We search 10 crystals of space group Imm2 for a formation energy of -0.5389 eV/atom, allowing 0.0600 eV/atom. The formation energy of each candidate is computed separately with PBEsol in VASP 6.6.1.

The table lists the volume per atom for each candidate, taken from earlier calculations.

```
candidate    volume per atom (Å³)
ZrHfTiO6                     10.2
Al2InSbN2                    16.5
Al4GaAs5                     22.9
Al2Se2S                      23.7
TiTaVC3                       9.9
Al3Ga2Sb4As                  27.7
CsRbO2                       23.6
Zr4HfCN4                     11.9
Zr2HfCN2                     12.0
AlIn2As2P                    25.3
```

Earlier results for crystals of space group Imm2 show that those with a larger volume per atom mostly have a higher formation energy. This guides the choice of candidates.

We begin with CsRbO2, which gives -1.1042 eV/atom. The result falls short of the target. We move to a larger volume per atom and take Al3Ga2Sb4As (27.7 Å³), which yields -0.1579 eV/atom. A linear estimate from the last two results gives a volume per atom of about 26.0 Å³. The closest remaining candidate is AlIn2As2P, at 25.3 Å³, which yields -0.2820 eV/atom. This is too high, so the next candidate has a smaller volume per atom: Al2Se2S, with 23.7 Å³. It gives -0.8789 eV/atom. The search ends without a match. From the results so far and the rule that guided the search, the wanted crystal should have a volume per atom between 23.7 Å³ and 25.3 Å³, but none of the untried candidates lies in that range. The closest result was that of AlIn2As2P, at -0.2820 eV/atom.